The aim is to find which of 12 crystals that contain scandium has a band gap of 3.072 eV, within 0.200 eV, calculating one candidate at a time with MS2 in VASP 6.6.1. Before these calculations, all structures were relaxed with PBEsol.

For all candidates the mean atomic mass is known in advance, as the table shows.

| candidate | mean atomic mass (u) |
|---|---|
| ScAlGa2O6 (Cm) | 30.7 |
| Sc3ZrN4 (Pm-3m) | 35.3 |
| ScGaO3 (R3c) | 32.5 |
| MgSc4ZnO8 (F-43m) | 28.4 |
| ScN (rock salt) | 29.5 |
| ScGaO3 (R32) | 32.5 |
| ScGaSi2O7 (C2) | 25.7 |
| LaScO3 (C2/m) | 46.4 |
| Y2ScN3 (P-3m1) | 44.1 |
| ScAlO3 (I4/mcm) | 24.0 |
| La2ScFeO6 (P4/mmm) | 47.5 |
| ScNi2Si2 (I4/mmm) | 43.7 |

Guiding the choice is a rule from earlier results for crystals that contain scandium: as mean atomic mass rises, band gap mostly falls.

A first calculation on La2ScFeO6 yields 0.000 eV.

Since the result is too low, Sc3ZrN4 is chosen next for its lower mean atomic mass of 35.3 u, and it gives 0.000 eV.

The value lies below the target. A candidate with a lower mean atomic mass is needed. ScAlO3, at 24.0 u, gives 3.133 eV.

That matches 3.072 eV closely enough, so the search stops after three runs.